For WTeSe (single layer), we ask which biaxial strain in its plane gives a mean nearest-neighbour distance of 2.638 Å, with a tolerance of 0.001 Å, and answer it with PBE runs in GPAW 26.7.0. Runs can be performed at 0, +1, +2 and +3 %, but not at any intermediate setting.

The first calculation, at 0 %, yields 2.617 Å. So far the value is too low. We know that stretching a crystal usually moves its atoms apart, so the search continues with +2 % and obtains 2.631 Å. By a linear estimate the target lies near +3.0 %. The nearest setting we can use is +3 %, which gives 2.638 Å. That result meets the target of 2.638 Å within the tolerance, and we stop after three runs.